Which strain along [100] under uniaxial stress gives La4B2N5 (C2/m) a transverse strain of -0.6 %, within 0.1 %? We address this with CHGNet 0.3.0 calculations in the chgnet package. Calculations are available only at -1.6, -0.8, +0.8 and +1.6 %.

The first run, at -1.6 %, gives 0.7 %. The current result is too high. It is known that a crystal that is stretched in one direction usually shrinks across it. This points to +0.8 %, which yields -0.3 %.

We draw a straight line through the last two results. It reaches the target at about +1.52 %. At +1.6 %, the nearest option, we obtain -0.6 %. The target is met at +1.6 %, with -0.6 %. The search used three runs in total.

The following table records each run in the sequence in which it was carried out.

```
strain (%)  transverse strain (%)
-1.6                          0.7
0.8                          -0.3
1.6                          -0.6
```